Using LDA in SIESTA, we calculate the ionisation energy of 12 films with (100) faces one by one until we find an ionisation energy of 6.567 eV within 0.080 eV. The structures used here were not relaxed with the same method: they had been relaxed with PBEsol beforehand.

The table below lists the band gap for each candidate, taken from earlier calculations.

<table>
<tr><th>candidate</th><th>crystal structure</th><th>film</th><th>band gap (eV)</th></tr>
<tr><td>ScInO3(100)</td><td>C2/m</td><td>23.0 Å</td><td>2.021</td></tr>
<tr><td>Zr3Se2O4(100)</td><td>–</td><td>8 Å, Se at the surface</td><td>1.786</td></tr>
<tr><td>Li3SbO4(100)</td><td>I4/mmm</td><td>8.3 Å</td><td>1.911</td></tr>
<tr><td>Si5Sn(100)</td><td>I-4m2</td><td>4.0 Å, H-capped</td><td>1.445</td></tr>
<tr><td>GeSn2C(100)</td><td>Pmn2_1</td><td>7.8 Å</td><td>0.282</td></tr>
<tr><td>YAlO3(100)</td><td>Pnma</td><td>8.0 Å</td><td>3.486</td></tr>
<tr><td>SiO2(100)</td><td>Pna2_1</td><td>10.2 Å</td><td>2.279</td></tr>
<tr><td>LiMnPO4(100)</td><td>I-4</td><td>4.8 Å</td><td>1.936</td></tr>
<tr><td>In5SbAs4(100)</td><td>I-4m2</td><td>8.8 Å</td><td>0.706</td></tr>
<tr><td>YScO3(100)</td><td>C2/m</td><td>11.6 Å</td><td>3.626</td></tr>
<tr><td>MgSiO3(100)</td><td>C2/m</td><td>10.3 Å</td><td>3.030</td></tr>
<tr><td>In3AsN2(100)</td><td>Imm2</td><td>5.6 Å</td><td>0.568</td></tr>
</table>

Earlier results for films with (100) faces show that those with a larger band gap mostly have a higher ionisation energy. We use this to decide which candidate to try next. Our first candidate, Si5Sn(100), gives 4.806 eV. As the value falls short of the target, the next candidate is chosen with a larger band gap. This is YAlO3(100) (3.486 eV), which yields 6.572 eV. This is the crystal that meets the target of 6.567 eV, so the search is complete.